Selecting from crystals that contain cadmium by bulk modulus

This brief records a search among 8 crystals that contain cadmium for a bulk modulus of 136 GPa (tolerance 1 GPa). Each candidate is calculated in turn with SIESTA 5.4.2 at the PW91 level. For each candidate, the formation energy has already been calculated. These values are as follows.

| candidate | formation energy (eV/atom) |
|---|---|
| Cd2SeS (P3m1) | -0.66 |
| Cd3TeSeS (P3m1) | -0.55 |
| Cd4PTe2Br (Pmm2) | -0.39 |
| MgCdAsCl (P-6m2) | -0.74 |
| Mg2CdSb2 (P-3m1) | -0.21 |
| Mg2ZnCdO4 (P4mm) | -1.99 |
| CdHgTeS (P3m1) | -0.36 |
| Cd2Hg2Te3S (Pm) | -0.34 |

Earlier results for crystals that contain cadmium show that those with a higher formation energy mostly have a lower bulk modulus. This relation guides the choice of the next candidate.

Calculation begins with MgCdAsCl, which gives 44 GPa.

The value lies below the target. Moving to a lower formation energy, the next choice is Mg2ZnCdO4 (formation energy: -1.99 eV/atom), with the result 137 GPa.

This is the crystal that was sought, and the search ends here.